Among 10 films with (010) faces that contain molybdenum, the aim is to find a crystal with a surface energy of 2.8 J/m², within 0.1 J/m². The calculations use PBEsol in VASP 6.6.1 and treat one candidate at a time.

Earlier calculations give the following mean nearest-neighbour distance for each of the candidates.

```json
[
  {"candidate": "WMo3Si8(010)", "crystal structure": "Immm", "film": "7.8 Å", "mean nearest-neighbour distance (Å)": 2.5222},
  {"candidate": "W3MoSi8(010)", "crystal structure": "Cmmm", "film": "11.7 Å", "mean nearest-neighbour distance (Å)": 2.5499},
  {"candidate": "W2Mo(010)", "crystal structure": "Fmmm", "film": "6.7 Å", "mean nearest-neighbour distance (Å)": 2.6633},
  {"candidate": "Al4RuMo(010)", "crystal structure": "Cmmm", "film": "4.2 Å", "mean nearest-neighbour distance (Å)": 2.5724},
  {"candidate": "Ta3Mo2(010)", "crystal structure": "Fmmm", "film": "4.6 Å", "mean nearest-neighbour distance (Å)": 2.6366},
  {"candidate": "WMoO5(010)", "crystal structure": "Amm2", "film": "7.5 Å", "mean nearest-neighbour distance (Å)": 1.8643},
  {"candidate": "NbWMo(010)", "crystal structure": "Fmm2", "film": "11.3 Å", "mean nearest-neighbour distance (Å)": 2.7010},
  {"candidate": "VMo3(010)", "crystal structure": "Cmmm", "film": "6.6 Å", "mean nearest-neighbour distance (Å)": 2.6104},
  {"candidate": "TaWMo(010)", "crystal structure": "Fmm2", "film": "9.1 Å", "mean nearest-neighbour distance (Å)": 2.7090},
  {"candidate": "NbW2Mo2(010)", "crystal structure": "Fmmm", "film": "4.5 Å", "mean nearest-neighbour distance (Å)": 2.5593}
]
```

Since earlier results for films with (010) faces that contain molybdenum show a larger mean nearest-neighbour distance mostly going with a higher surface energy, the mean nearest-neighbour distance is used to guide the choice.

For the first candidate, W2Mo(010), the calculated surface energy is 3.5 J/m². The result lies above the target. The next candidate therefore has a smaller mean nearest-neighbour distance: WMo3Si8(010), at 2.5222 Å, which gives 2.6 J/m². According to a straight line through the last two results, a mean nearest-neighbour distance of about 2.5536 Å should meet the target. The closest of the remaining crystals is W3MoSi8(010), with 2.5499 Å, which gives 2.8 J/m². This is the crystal sought, since its result meets the target of 2.8 J/m².